Which of 12 arsenic-doped crystals has a substitution energy of 2.981 eV, to within 0.200 eV? We calculate the substitution energy with HSE06 in the unnamed code, one candidate at a time. From earlier calculations, the candidates have these values of change in volume per atom:

```json
[
  {"candidate": "In", "crystal structure": "I4/mmm", "defect": "As-doped, cell of 32 atoms", "change in volume (%)": -0.85},
  {"candidate": "CaAu2Ge2", "crystal structure": "I4/mmm", "defect": "As-doped, cell of 25 atoms", "change in volume (%)": 0.29},
  {"candidate": "La3SnO3", "crystal structure": "C2/m", "defect": "As-doped, cell of 28 atoms", "change in volume (%)": 3.68},
  {"candidate": "YSi2", "crystal structure": "I4_1/amd", "defect": "As-doped, cell of 30 atoms", "change in volume (%)": 1.19},
  {"candidate": "Nb5Si3", "crystal structure": "P6_3/mcm", "defect": "As-doped, cell of 32 atoms", "change in volume (%)": 0.23},
  {"candidate": "CaP", "crystal structure": "P-62m", "defect": "As-doped, cell of 72 atoms", "change in volume (%)": 0.25},
  {"candidate": "Cu3PSe4", "crystal structure": "I-42m", "defect": "As-doped, cell of 32 atoms", "change in volume (%)": 1.01},
  {"candidate": "Hf3Si2", "crystal structure": "P4/mbm", "defect": "As-doped, cell of 30 atoms", "change in volume (%)": 0.11},
  {"candidate": "YN", "crystal structure": "rock salt", "defect": "As-doped, cell of 54 atoms", "change in volume (%)": 2.43},
  {"candidate": "ZrSiO4", "crystal structure": "I4_1/amd", "defect": "As-doped, cell of 48 atoms", "change in volume (%)": 3.56},
  {"candidate": "LaNiAuSn2", "crystal structure": "Cmme", "defect": "As-doped, cell of 30 atoms", "change in volume (%)": -1.16},
  {"candidate": "CdO", "crystal structure": "rock salt", "defect": "As-doped, cell of 32 atoms", "change in volume (%)": 4.57}
]
```

Earlier results for arsenic-doped crystals show that those with a larger change in volume per atom mostly have a higher substitution energy. This guides the choice of the next candidate.

For the first candidate, As-doped Cu3PSe4, the calculation gives 0.222 eV. Too low. The next candidate, As-doped ZrSiO4, has a larger change in volume per atom (3.56 %) and gives 9.299 eV. The linear estimate from the last two results places the target near a change in volume per atom of 1.79 %. The closest remaining candidate is As-doped YSi2, at 1.19 %, which yields -0.037 eV. From a straight line through the last two results, the target should lie at a change in volume per atom of about 1.96 %. Among the remaining crystals, As-doped YN is closest with 2.43 %. Its result is 2.969 eV. This is the crystal we were looking for, and the search ends here.